Tuning the volume per atom of Hf2TiCN2 (P3m1) by biaxial strain in the (11-20) plane

Using SevenNet with SevenNet-l3i5, I looked for the biaxial strain in the (11-20) plane at which the volume per atom of Hf2TiCN2 (P3m1) came to 11.30 Å³, allowing a deviation of 0.01 Å³. Runs were possible at -0.5, 0, +0.5 and +1 % and at no other settings.

Starting at 0 %, I got 11.36 Å³. With the result too high, I used the fact that stretching a crystal usually gives it more volume to pick the side of the next step. -0.5 % gave 11.29 Å³. Since that was close enough to 11.30 Å³, no further runs were needed. By interpolation between the runs, the value of exactly 11.30 Å³ corresponded to roughly -0.429 %.